At which biaxial strain in the (0001) plane does the in-plane stress of TiFeBi2O6 (R-3) come to -10.004 GPa, within 0.900 GPa? This is determined here with r2SCAN calculations carried out in VASP. It should be kept in mind that the runs are restricted to the settings -3, -1.5, +1.5 and +3 %.

The first calculation, at +3 %, gives 8.236 GPa. More stretching needs more tensile stress, as is known from physics. With the current value too high, this fixes the side on which the next setting lies, and +1.5 % was therefore run. Its result was 4.380 GPa.

A straight line through the last two results reaches the target at about -4.1 %. The nearest available setting is -3 %, which gives -9.726 GPa. This result lies close enough to the target, so no further runs are needed.

Each of the runs mentioned above is listed in the table that follows, in the order of calculation.

```
strain (%)  in-plane stress (GPa)
3                           8.236
1.5                         4.380
-3                         -9.726
```